Matching a target band gap within a set of crystals with the cubic perovskite structure

Among 14 crystals with the cubic perovskite structure, we look for one with a band gap of 0.4 eV, within 0.1 eV, calculating the band gap with LAK in VASP for one candidate at a time. The crystal structures had been relaxed with r2SCAN before these calculations.

The table below gives the mean atomic mass of each candidate, which is known beforehand.

| candidate | mean atomic mass (u) |
|---|---|
| NaNiF3 | 27.74 |
| LaAgO3 | 58.96 |
| SrTiO3 | 36.70 |
| BaTiO3 | 46.64 |
| BaSnO3 | 60.81 |
| NaNbO3 | 32.78 |
| HfPbO3 | 86.74 |
| CsNiF3 | 49.72 |
| RuBiO3 | 71.61 |
| KSnI3 | 107.70 |
| KHgI3 | 124.08 |
| CsSnBr3 | 98.27 |
| KCdI3 | 106.44 |
| BaNbO3 | 55.65 |

Among crystals with the cubic perovskite structure, a higher mean atomic mass has mostly gone together with a smaller band gap in earlier results. This trend guides which candidate we try next. For KHgI3, the first candidate, we obtain 0.0 eV. To bring the result up, we pick a crystal with a lower mean atomic mass, namely KCdI3 (106.44 u), and obtain 0.4 eV. This is close enough to 0.4 eV to satisfy the tolerance, and we take this crystal as the result.